### Screening crystals with the cubic perovskite structure for a target elastic constant C11

One of 16 crystals with the cubic perovskite structure is wanted with an elastic constant C11 of 282.3 GPa, within 10.0 GPa. Candidates are calculated one at a time with r2SCAN, using VASP. Each candidate's formation energy has been calculated before, and those values are collected below.

| candidate | formation energy (eV/atom) |
|---|---|
| RbMgF3 | -3.573 |
| AlInO3 | -2.141 |
| PbZrO3 | -2.711 |
| SrNbO3 | -3.142 |
| LaCuO3 | -2.280 |
| HfPbO3 | -2.826 |
| SrZrO3 | -3.597 |
| GdGaO3 | -2.783 |
| BaTaO3 | -3.137 |
| LuCuO3 | -1.967 |
| CaSnO3 | -2.394 |
| CsSnCl3 | -1.614 |
| CsSnBr3 | -1.473 |
| CsSnI3 | -1.184 |
| TlPbBr3 | -1.044 |
| KCdF3 | -2.680 |

Among crystals with the cubic perovskite structure, the formation energy and the elastic constant C11 tend to move in opposite directions in earlier results, so a higher formation energy points to a lower elastic constant C11. This helps decide where to look.

To start with, SrNbO3 is calculated and gives 374.1 GPa. The value lies above the target. A higher formation energy is needed, and KCdF3, with -2.680 eV/atom, gives 131.8 GPa. A straight line through the last two results puts the target at a formation energy of about -2.967 eV/atom. Of the crystals left, HfPbO3 comes closest with -2.826 eV/atom, and it gives 363.5 GPa. Since the value is above the target, the search moves to a crystal with a higher formation energy, namely PbZrO3 (-2.711 eV/atom), which gives 331.5 GPa. After four runs, the search ends without a match. Judging by the results gathered so far and the rule that steered the search, the crystal we are looking for should have its formation energy somewhere between -2.711 eV/atom and -2.680 eV/atom, yet none of the candidates still untried falls in that window. The nearest result came from PbZrO3, at 331.5 GPa.